A chosen lattice parameter c for Ta3AlCo8 (R3m), reached by varying the pressure

The aim is to find the pressure at which Ta3AlCo8 (R3m) has a lattice parameter c of 23.525 Å, to within 0.030 Å. The runs use EAM in LAMMPS. Keep in mind that runs are restricted to 0, 5, 10 and 15 GPa.

At 5 GPa, the result is 23.304 Å.

So far the result is too low. We know that pressure usually shortens the lattice parameters. That points to 0 GPa, which gives 23.515 Å.

Good enough. The search is finished.